Search over strain along [001] under uniaxial stress for the wanted minimum direct gap of Al3InSb4 (Amm2)

The question for Al3InSb4 (Amm2) is at which strain along [001] under uniaxial stress its minimum direct gap reaches 0.75 eV, within 0.01 eV. We are answering it with PBE calculations in GPAW with local orbitals. We can carry out the calculations at -1, 0, +1 and +2 %, and at no other settings.

We started at 0 % and got 0.70 eV. That is too low, and one run doesn't tell us which way to go, so we tried +1 % next. It gives 0.65 eV.

From the last two points, a straight line hits the target at roughly −1.0 %. The closest setting on offer is −1 %, with a result of 0.75 eV. That result falls inside the tolerance, which completes the search.